I wanted to find out which of 13 crystals of space group Pnnm had a formation energy of -2.65 eV/atom, within 0.10 eV/atom. The candidates were calculated one at a time with PBE+U in VASP.

The mean atomic mass of each candidate was already known and is listed in the following table.

```
candidate,mean atomic mass (u)
Mn3B2O6,26
Mg2CoB2O6,20
Mn3O4F2,30
Eu3Ag8Sn3,120
EuFe4Sn2,88
Gd3Pt8Sn3,171
K3ScCo2O6,31
Na2CrCuF6,28
GdMn4Si2,62
Sr2EuAu8Sn3,161
EuRe4Ge2,149
K3VB2O6,24
MnCr2Ge2O6,36
```

The choice was guided by earlier results for crystals of space group Pnnm, in which a higher mean atomic mass was mostly found together with a higher formation energy. For the first candidate, GdMn4Si2, the formation energy was -0.43 eV/atom. The value was too high. The next candidate therefore had a lower mean atomic mass: Mg2CoB2O6, with 20 u, which gave -2.72 eV/atom. This identified the crystal that had been sought, so no more candidates were checked.